The target is a volume per atom of 14.26 Å³ for Ni3IrSi2Ge2 (Pm), within 0.03 Å³. The setting to vary is the biaxial strain in the (100) plane. Each run uses PET-OMat-S in UPET 0.3.1. The choice of setting is limited to 0, +1.5, +3 and +4.5 %.

The calculation at +1.5 % comes first. It gives 13.78 Å³. So far the value is too low. Since stretching a crystal usually gives it more volume, we move to +4.5 %. The result is 14.25 Å³. This is within the tolerance. The search ends.